The elastic constant C13 of crystals of space group P4/mmm: a screening study

The search covers 9 crystals of space group P4/mmm, with a target elastic constant C13 of 56 GPa and a tolerance of 7 GPa. The elastic constant C13 of one candidate at a time is calculated with PBEsol in VASP 6.6.1. Previously calculated values of formation energy are as follows.

| candidate | formation energy (eV/atom) |
|---|---|
| ZrTaAl2 | −0.3168 |
| TiRu2Mo | −0.2662 |
| Nb3AlCu2 | −0.0589 |
| NiRuSi4 | −0.4310 |
| Ru2WMo | 0.0628 |
| NiPtRu2 | 0.1284 |
| BaPdO2 | −1.6216 |
| TiCu2Au | −0.1062 |
| Y2GaAg | −0.5014 |

Among crystals of space group P4/mmm, those with a higher formation energy have mostly had a higher elastic constant C13 in earlier results, and the search uses this as a guide.

The calculation for TiRu2Mo, chosen first, gives an elastic constant C13 of 216 GPa. The value lies above the target, so BaPdO2, whose formation energy is lower at −1.6216 eV/atom, is calculated next. It gives 58 GPa. At 58 GPa, the result for BaPdO2 meets the target. In total, two runs were made.